## Searching films that contain gallium for a target ionisation energy

This record follows a search through 9 films that contain gallium for an ionisation energy of 4.90 eV, within 0.03 eV. Each candidate is calculated in turn with PBEsol, using VASP.

The band gap of each candidate is known from earlier calculations and is listed below.

| candidate | crystal structure | film | band gap (eV) |
|---|---|---|---|
| AlGa4As5(11-20) | R3m | 8.0 Å | 0.93 |
| Ga3Sb2As(100) | I-4m2 | 4.2 Å | 0.74 |
| GaAs(110) | zinc blende | 16.0 Å | 0.82 |
| GaIn2N3(11-20) | P3m1 | 3.4 Å | 1.35 |
| GaCuO2(100) | Pna2_1 | 8.0 Å | 0.39 |
| GaInP2(110) | I-42d | 8.0 Å | 1.23 |
| GaBN2(11-20) | R3m | 8.6 Å | 2.06 |
| Sr3GaN3(0001) | P6_3/m | 10.7 Å | 0.70 |
| GaInO3(100) | – | 13 Å, In at the surface | 1.80 |

For films that contain gallium, earlier results suggest that a larger band gap usually comes with a higher ionisation energy, and the search follows this. The search begins with AlGa4As5(11-20), and the result is 5.05 eV. Since the result exceeds the target, the next choice is GaAs(110), whose band gap of 0.82 eV is smaller. It yields 4.90 eV. So this is the crystal that was looked for, and no further candidates need to be checked.